r2SCAN calculations in the unnamed plane-wave code are run one candidate at a time to find which of 13 crystals that contain nickel has a longitudinal speed of sound of 6.68 km/s, within 0.10 km/s.

Below, the known mean atomic mass is given for each candidate.

| candidate | mean atomic mass (u) |
|---|---|
| TaAlNiRu (P4mm) | 91.92 |
| AlNi (CsCl type) | 42.84 |
| Al6Ni3PtRu2 (P4/mmm) | 61.27 |
| ZnNiSn2 (P-3m1) | 90.37 |
| Li2NiO2 (Immm) | 20.91 |
| ZrNiP2 (P4/nmm) | 52.97 |
| VNi2 (Immm) | 56.11 |
| VNi4Mo (Pmmm) | 63.61 |
| Al2NiRh (P4/mmm) | 53.89 |
| NiSi2 (fluorite) | 38.29 |
| Co2Ni4Pt3 (C2/m) | 104.21 |
| Ti4NiPt3Ge4 (P-43m) | 93.83 |
| AlNi2AgTe4 (I-42m) | 95.33 |

The choice is guided by earlier results for crystals that contain nickel: those with a higher mean atomic mass mostly have a lower longitudinal speed of sound. VNi2 is the first candidate. Its longitudinal speed of sound is 6.56 km/s. Too low. Next comes ZrNiP2, whose mean atomic mass is lower at 52.97 u, and it gives 6.71 km/s. With the target of 6.68 km/s met within the tolerance, this crystal is the one that was looked for.